We determine the biaxial strain in its plane at which the minimum direct gap of Bi3SbTe3S3 (single layer) reaches 1.178 eV to within 0.007 eV, using PBE+D3 calculations performed with GPAW 26.7.0. The crystal structures entering these calculations had been optimized with PBE. The set of settings at which runs were possible comprises -2, -1, 0, +1 and +2 % and no others.

At 0 %, the first result is 1.117 eV. The value lies below the target. To establish the direction of change, a second run at +1 % is made, giving 1.081 eV. A straight line through the last two runs reaches the target at approximately -1.7 %. The nearest available setting, -2 %, gives 1.180 eV. The value thus meets the target of 1.178 eV within the stated tolerance, and the search ends here after three runs.